Searching crystals of four elements for a wanted Debye temperature

The task: among 14 crystals of four elements, find one whose Debye temperature is 280 K, within 20 K. We run PET-OMAD-S in UPET for one crystal at a time. Here is the mean nearest-neighbour distance of each candidate, as found in earlier calculations.

```json
[
  {"candidate": "AlBSbN (R3m)", "mean nearest-neighbour distance (Å)": 1.837},
  {"candidate": "SrAlSiH (P3m1)", "mean nearest-neighbour distance (Å)": 2.115},
  {"candidate": "Al3Ga2BP6 (P3m1)", "mean nearest-neighbour distance (Å)": 2.258},
  {"candidate": "Ta2Nb2VN5 (C2/m)", "mean nearest-neighbour distance (Å)": 2.134},
  {"candidate": "Ti3MoSi2C6 (C2)", "mean nearest-neighbour distance (Å)": 1.942},
  {"candidate": "Ag2SbPS4 (C2/m)", "mean nearest-neighbour distance (Å)": 2.579},
  {"candidate": "Sc3SbTe5Se (Cm)", "mean nearest-neighbour distance (Å)": 2.820},
  {"candidate": "Zr3Ti3C2N4 (Pmm2)", "mean nearest-neighbour distance (Å)": 2.169},
  {"candidate": "Zr3HfWC5 (R3m)", "mean nearest-neighbour distance (Å)": 2.278},
  {"candidate": "BeAg2SnSe4 (I-42m)", "mean nearest-neighbour distance (Å)": 2.377},
  {"candidate": "ZnCdHgS3 (Imm2)", "mean nearest-neighbour distance (Å)": 2.432},
  {"candidate": "TiGeSnC (P3m1)", "mean nearest-neighbour distance (Å)": 2.183},
  {"candidate": "AlWCN (P3m1)", "mean nearest-neighbour distance (Å)": 1.952},
  {"candidate": "Zn3Hg2SeS4 (R3m)", "mean nearest-neighbour distance (Å)": 2.367}
]
```

Earlier results for crystals of four elements link the two properties the opposite way: a larger mean nearest-neighbour distance mostly comes with a lower Debye temperature. This holds for crystals of four elements, and we use it to guide the choice. Our first calculation is for Al3Ga2BP6. It gives 474 K. That is too high. So next we pick a crystal with a larger mean nearest-neighbour distance: Ag2SbPS4, at 2.579 Å. It gives 284 K. The search is over after two runs: this crystal is the one we were looking for.